Search over strain along [001] under uniaxial stress for the wanted volume per atom of AlGaInAs3 (Cm)

We want the strain along [001] under uniaxial stress at which the volume per atom of AlGaInAs3 (Cm) comes to 23.575 Å³, give or take 0.006 Å³, and we are finding it with GFN1-xTB in tblite. We can carry out the calculations at -1, -0.5, 0, +0.5 and +1 %, and at no other settings.

At 0 %, the starting point, the result is 23.546 Å³. So far the result is too low. Since stretching a crystal usually gives it more volume, we moved to +0.5 % next, and that gave 23.575 Å³. This is close enough to the target of 23.575 Å³, and we stop after two runs.